**Worked example: choosing from crystals of two elements by basal-plane Drude plasma energy**

Worked exercise: from a list of 15 crystals of two elements, identify one with a basal-plane Drude plasma energy of 7.39 eV, give or take 0.20 eV. The calculations use PBEsol in the unnamed code and are done one by one. Earlier calculations have provided the Fermi velocity for every candidate. These are collected in the following table.

\begin{tabular}{lrr}
\hline
candidate & structure & mean Fermi velocity (×10⁵ m/s) \\
\hline
ZrC2 & P6/mmm & 8.6 \\
NiCu3 & P4/mmm & 5.0 \\
TiCd & P4/nmm & 3.6 \\
YB2 & I4/mmm & 5.4 \\
IrRu2 & CdI2 type & 6.0 \\
Ge2O & CdI2 type & 9.7 \\
ScCu3 & I4/mmm & 5.0 \\
TaW2 & CdI2 type & 7.7 \\
V2Al & I4/mmm & 2.8 \\
AgAu3 & I4/mmm & 12.2 \\
V3Mo & P4/mmm & 3.8 \\
TaAl3 & P4/mmm & 6.1 \\
Ag3Pd & I4/mmm & 9.8 \\
TaNb2 & I4/mmm & 4.9 \\
CuPd3 & I4/mmm & 2.4 \\
\hline
\end{tabular}

Earlier results for crystals of two elements show that those with a higher Fermi velocity mostly have a higher basal-plane Drude plasma energy. We use this to guide the choice.

Starting with ScCu3, the calculation gives 5.48 eV.

The target has not been reached, and so the next choice is TaW2, with a higher Fermi velocity (7.7 ×10⁵ m/s). This gives 7.39 eV.

This is the crystal that meets the target of 7.39 eV, and we stop after two runs.